### Finding the strain along [010] under uniaxial stress that gives Ni4SiGe (Pmmn) a target density

Which strain along [010] under uniaxial stress brings the density of Ni4SiGe (Pmmn) to 8.023 g/cm³, give or take 0.007 g/cm³? The answer comes from PBE calculations in VASP 6.6.1. Results are available for -1.6, -0.8, 0, +0.8 and +1.6 %, and nowhere in between.

The search opens with a run at 0 %, which gives 8.079 g/cm³. So far the result is too high, and stretching a crystal usually lowers its density. This points to +1.6 % as the next setting. It gives 8.005 g/cm³. With the target somewhere between 0 % and +1.6 %, the next choice is +0.8 %, which gives 8.042 g/cm³. Neither +0.8 % nor +1.6 % gives a result within the tolerance, even though these neighbouring settings enclose the target of 8.023 g/cm³. The better of the two is +1.6 %, at 8.005 g/cm³. A linear estimate between them puts the target at about +1.21 %.